Target elastic constant C11 within crystals that contain carbon

Target: an elastic constant C11 of 228.0 GPa, within 10.0 GPa, among 11 crystals that contain carbon. Calculations run one candidate at a time, with LDA in the unnamed code. Formation energy of each candidate, from earlier calculations:

```json
[
  {"candidate": "Zr5Si2C3 (R-3m)", "formation energy (eV/atom)": -0.885},
  {"candidate": "Tl4C3 (R-3m)", "formation energy (eV/atom)": 1.592},
  {"candidate": "Si2Sn3C (I-4m2)", "formation energy (eV/atom)": 0.535},
  {"candidate": "YTaC2 (R-3m)", "formation energy (eV/atom)": -0.575},
  {"candidate": "Si3GeSnC3 (P3m1)", "formation energy (eV/atom)": 0.318},
  {"candidate": "ZnCo6GeC2 (P4/mmm)", "formation energy (eV/atom)": -0.128},
  {"candidate": "ZnCr6GeC2 (P4/mmm)", "formation energy (eV/atom)": 0.051},
  {"candidate": "TaGeC2 (P6_3mc)", "formation energy (eV/atom)": 0.394},
  {"candidate": "Nb4GeC3 (P-43m)", "formation energy (eV/atom)": 0.206},
  {"candidate": "Ge3Sn4C (P-43m)", "formation energy (eV/atom)": 0.367},
  {"candidate": "Si11C (R3)", "formation energy (eV/atom)": 0.088}
]
```

For crystals that contain carbon, earlier calculations found a lower elastic constant C11 mostly where the formation energy is higher. The next candidate is picked on that basis.

The search begins with ZnCr6GeC2, whose elastic constant C11 is 528.0 GPa.

Since the value is too high, Tl4C3 is tried next for its higher formation energy of 1.592 eV/atom. It gives 157.0 GPa.

Since the value is too low, Si2Sn3C is tried next for its lower formation energy of 0.535 eV/atom. It gives 137.0 GPa.

For Si2Sn3C the value moved away from the target, against the rule of thumb. The formation energy alone does not decide, and the search continues. To raise the result, the next crystal has a lower formation energy: Nb4GeC3, at 0.206 eV/atom. Its calculation gives 231.7 GPa.

Found after four runs: this crystal is within the tolerance of the target value.